# Searching crystals that contain aluminium for one with the wanted minimum direct gap

Here is the search for a minimum direct gap of 3.002 eV, within 0.200 eV, among 12 crystals that contain aluminium. The minimum direct gap was calculated for one candidate at a time, with optB88-vdW in CP2K. Bear in mind that the structures were relaxed with a different method, PBEsol, before these runs. We already have the mean atomic mass for all of them, as listed here.

```
candidate    structure  mean atomic mass (u)
Ga3AlAs4          P3m1                 66.98
Al2Si2O7          C2/c                 20.19
ScAlN2            R-3m                 24.99
Al5InSb6          P31m                 81.69
GaAlN2          P4/mmm                 31.18
Al7GaSb4As4         Cm                 65.33
YAl2N3           P-3m1                 30.82
Al2Ga3BN6           Cm                 29.83
SrAlGeH           P3m1                 47.06
Al2O3             R-3c                 20.39
Al2O3             Pbcn                 20.39
Y3Al2GaN6         P3m1                 39.54
```

I chose candidates with one trend in mind: in earlier results for crystals that contain aluminium, those with a higher mean atomic mass tend to have a smaller minimum direct gap.

For SrAlGeH, the first candidate, the minimum direct gap came out as 1.365 eV. Since the result is below the target, I picked Al2Ga3BN6, whose mean atomic mass is lower, at 29.83 u. It came out at 3.034 eV. So this is the crystal in question, and the search ended after two runs.